The question is which of 14 crystals that contain tin has a mean nearest-neighbour distance of 2.2212 Å, within 0.0300 Å. The mean nearest-neighbour distance is calculated with PBE+D3(BJ) in Quantum ESPRESSO 7.5, for one candidate at a time.

The candidates and their known values of mean atomic mass are shown below.

\begin{tabular}{lr}
\hline
candidate & mean atomic mass (u) \\
\hline
SnPbBr6 (R3) & 101 \\
Ba2HgSnH8 (P4mm) & 50 \\
SnS2 (I-42d) & 61 \\
CdSn5O6 (Cm) & 67 \\
SiSnC2 (I-42d) & 43 \\
Sn4SeS7 (P3m1) & 65 \\
ZnSnO2 (P4mm) & 54 \\
MgSnS2 (I4mm) & 52 \\
SnBiBr (P3m1) & 136 \\
SnSe2 (rutile) & 92 \\
SnTeS (P3m1) & 93 \\
SnSeS (P2\_1/m) & 77 \\
Ba2SrSnH8 (P4mm) & 41 \\
SnS2 (Fd-3m) & 61 \\
\hline
\end{tabular}

For crystals that contain tin, a higher mean atomic mass mostly goes with a larger mean nearest-neighbour distance. The search uses this as a guide. The first candidate is ZnSnO2. Its mean nearest-neighbour distance comes out as 2.0731 Å. This is too low. So the next candidate should have a higher mean atomic mass. It is CdSn5O6, with a mean atomic mass of 67 u. It gives 2.2016 Å. That matches the target. No further crystal needs to be checked.